## Si3Sn (Fmm2): volume per atom controlled by share of Sn replaced by Ge

For Si3Sn (Fmm2), the share of Sn replaced by Ge is sought at which the volume per atom comes to 23.8 Å³ (within 0.1 Å³). The runs use r2SCAN in the unnamed plane-wave code. Only the settings 0, 33.3, 66.7 and 100 % are available for runs.

A first run at 66.7 % yields 22.8 Å³. Since the value is too low and the direction is not yet known, the next run is at 0 %. It gives 24.7 Å³. The last two runs give a linear estimate of about 32 %. At 33.3 %, the nearest available setting, the result is 23.7 Å³. This matches the target of 23.8 Å³ within the tolerance, so the search ends after three runs.